To find a formation energy of −0.9891 eV/atom, within 0.1000 eV/atom, among 12 crystals that contain niobium, I ran SevenNet-0 calculations in SevenNet for one candidate after another. Earlier calculations provide the mean nearest-neighbour distance for every candidate, as shown in the following table.

| candidate | mean nearest-neighbour distance (Å) |
|---|---|
| TaNbP2 (Pmm2) | 2.544 |
| Y2TaNbO8 (P1) | 2.045 |
| ZrTi2NbO8 (Imm2) | 1.986 |
| HfTiTaNbO8 (P-1) | 2.026 |
| Nb6GePb (P-6m2) | 2.898 |
| Nb6GaSn (Pm-3) | 2.673 |
| NaNbO3 (cubic perovskite) | 2.170 |
| NbW2Mo (P2/m) | 2.748 |
| NbSbH2O6 (R-3) | 1.556 |
| Hf2Nb3CN4 (Immm) | 2.230 |
| TaNbBi2O8 (Pm) | 2.052 |
| Hf2NbN3 (P-3m1) | 2.223 |

As a guide, earlier results for crystals that contain niobium suggest that a larger mean nearest-neighbour distance usually goes with a higher formation energy, and candidates are chosen on that basis.

1. For the first candidate, TaNbBi2O8, the formation energy comes out as −2.0087 eV/atom.
2. Since the result is below the target, I chose a crystal with a larger mean nearest-neighbour distance, namely TaNbP2 (2.544 Å), which gave −0.9248 eV/atom.

This is the crystal in question, and the search ends after two runs.